The aim is to find, among 14 crystals of two elements, one with a maximum zone-centre phonon frequency without LO shift of 538.98 cm⁻¹, within 20.00 cm⁻¹. Candidates are calculated one after the other with PET-MAD-S 1.6 in UPET. The table lists the mean nearest-neighbour distance of every candidate, taken from earlier calculations.

| candidate | structure | mean nearest-neighbour distance (Å) |
|---|---|---|
| ZrSi3 | I4/mmm | 2.67 |
| BaSb2 | P6/mmm | 3.26 |
| SiC | rock salt | 2.02 |
| AgAu | P4/mmm | 2.92 |
| InCu | P4/mmm | 2.83 |
| Ag2B | rutile | 2.21 |
| MoSi2 | P6_222 | 2.55 |
| SiGe | Fmmm | 2.39 |
| In2S3 | C2/m | 2.49 |
| NbMo5 | Cmmm | 2.72 |
| Ti9Nb | P-6m2 | 2.89 |
| WC | WC type | 2.21 |
| CdF2 | fluorite | 2.33 |
| V2F | Fmmm | 1.91 |

Earlier results for crystals of two elements show that those with a larger mean nearest-neighbour distance mostly have a lower maximum zone-centre phonon frequency without LO shift. This guides the choice of candidates.

First, SiC is calculated. Result: 407.94 cm⁻¹.

Below target, so the next candidate is V2F, with a smaller mean nearest-neighbour distance of 1.91 Å. It gives 544.74 cm⁻¹.

This matches 538.98 cm⁻¹ within the tolerance. The search ends here.